### Search over pressure for the minimum optical phonon frequency of TiSi2 (Fddd)

Target: a minimum optical phonon frequency of 165.5 cm⁻¹ for TiSi2 (Fddd), within 0.4 cm⁻¹. Setting varied: pressure. Method: PET-OMAD-S in UPET 0.3.1. The data set covers 0, 4, 8 and 12 GPa and no other settings.

We start at 0 GPa. This gives 162.4 cm⁻¹.
The first run used a setting at one end of the range. Its result was too low. Only settings on one side are left. The next run uses 8 GPa and gives 168.1 cm⁻¹.
By a straight line through the last two points, the target lies at about 4.4 GPa. Nearest setting: 4 GPa. Result: 165.3 cm⁻¹.
The result is within the tolerance, so no further run is needed.

The following table gives every run in order.

| pressure (GPa) | min. optical phonon at Γ (cm⁻¹) |
|---|---|
| 0 | 162.4 |
| 8 | 168.1 |
| 4 | 165.3 |